The question for ZrHf2S6 (P-3m1) is which strain along [1-100] under uniaxial stress gives an electronic permittivity of 9.228 within 0.010. Runs with PBE+D3(BJ) in the unnamed plane-wave code settle it. We can run the calculation at -0.75, 0, +0.75 and +1.5 %, but not at any other setting.

At 0 %, the first result is 9.397.

Too high, but a single run does not tell us the direction. At −0.75 % the result is 9.501.

A linear estimate from the last two runs puts the target near +1.22 %. We run at +1.5 %, the closest available setting, and obtain 9.221.

With this, the target is met and the search is complete.